There are 10 crystals of space group Pm to choose from. We look for one with a density of 6.501 g/cm³, within 0.300 g/cm³. The density is calculated with LDA in SIESTA, one candidate at a time.

For all candidates, the mean atomic mass is known in advance. It is listed below.

```
candidate    mean atomic mass (u)
ZrTa3Si4                    93.30
MgBe3O4                     14.42
Mg2ZnCdO4                   36.30
Ta3NbO10                    56.84
Ga8Te3Se3S2                 77.60
In4Te2SeS                  103.19
Ag3Au3Sn2                  143.99
LiCuBrCl                    46.46
TaMo3Te3Se5                103.87
In3SbAsP                    95.35
```

Earlier results for crystals of space group Pm show a trend. Those with a higher mean atomic mass mostly have a higher density. We use this to choose the next candidate.

The first candidate is Ag3Au3Sn2. Its density comes out as 13.300 g/cm³.

The last result is too high. We therefore try Ta3NbO10, whose mean atomic mass of 56.84 u is lower. This gives 7.005 g/cm³.

Draw a straight line through the last two points. It meets the target at a mean atomic mass of about 49.86 u. We take LiCuBrCl, with 46.46 u, which gives 3.792 g/cm³.

The search ends here without a match. Based on the results so far and the rule that guided the search, the wanted crystal should have a mean atomic mass between 46.46 u and 56.84 u. None of the untried candidates has a mean atomic mass in that range. The closest result was that of Ta3NbO10, with 7.005 g/cm³. The search took three runs in total.